Using GPAW 26.7.0 with PBEsol, candidates among 10 films that contain silicon are calculated one by one until one has an ionisation energy of 5.58 eV, within 0.10 eV.

The table below gives the band gap of the candidates as found in earlier calculations.

```
candidate        crystal structure              film  band gap (eV)
Y2Si2O7(110)                  C2/m            10.7 Å           4.28
SiGeO4(001)                 P2_1/c             9.3 Å           2.60
SiGeSn2(11-20)                 R3m   8.5 Å, H-capped           0.69
SiGe5C6(10-10)                P31m             9.5 Å           0.36
Si5C(100)                    I-4m2   3.6 Å, H-capped           0.83
SiO2(100)                 P4_32_12             7.5 Å           5.88
SiSn(100)                     Pmm2  10.5 Å, H-capped           0.91
SiGe(110)              zinc blende   7.8 Å, H-capped           1.14
ZnSiN2(100)                 Pna2_1            10.5 Å           2.08
Si3GeSn2(11-20)               P3m1   8.3 Å, H-capped           1.14
```

Earlier results for films that contain silicon show that those with a larger band gap mostly have a higher ionisation energy. This guides the choice. Starting with SiGe(110), the ionisation energy comes out at 4.56 eV. The result lies below the target. The next candidate therefore has a larger band gap: SiGeO4(001), at 2.60 eV, which gives 7.16 eV. Drawing a straight line through the two latest points gives a band gap of roughly 1.71 eV. ZnSiN2(100), with 2.08 eV, is nearest and yields 5.62 eV. This is the crystal that was looked for, so the search stops here.